### Searching crystals that contain silver for a target band gap

Among 10 crystals that contain silver, we look for one whose band gap equals 0.37 eV to within 0.04 eV. The band gap is calculated with LDA in the unnamed plane-wave code, one candidate after another. The table below gives the volume per atom of every candidate, taken from earlier calculations.

| candidate | structure | volume per atom (Å³) |
|---|---|---|
| SrAgO3 | cubic perovskite | 12.53 |
| Ag3O | P-31m | 14.20 |
| Cs2AgBiBr6 | Fm-3m | 33.24 |
| AgI | zinc blende | 31.98 |
| BaAg2As2 | I4/mmm | 21.80 |
| AgInTe2 | chalcopyrite | 31.88 |
| AgI | wurtzite | 31.98 |
| AgPt3 | Cu3Au type | 14.98 |
| AgCl | rock salt | 19.19 |
| Cs2InAgCl6 | Fm-3m | 26.47 |

Among crystals that contain silver, a larger volume per atom has mostly gone together with a larger band gap in earlier results. We use this trend to decide which candidate to try next.

Our first choice is AgPt3, for which we obtain 0.00 eV. Since the value is too low, the search turns to a larger volume per atom, choosing BaAg2As2 (21.80 Å³). It gives 0.00 eV. As the last result is too low, we pick Cs2InAgCl6, whose volume per atom of 26.47 Å³ is larger, and find 0.60 eV. At this point the search can go no further. The rule we have followed, together with what the calculations have shown, puts the volume per atom of the wanted crystal somewhere between 21.80 Å³ and 26.47 Å³, yet none of the remaining candidates lies there. Of everything computed in the three runs, the value for Cs2InAgCl6 came closest, at 0.60 eV.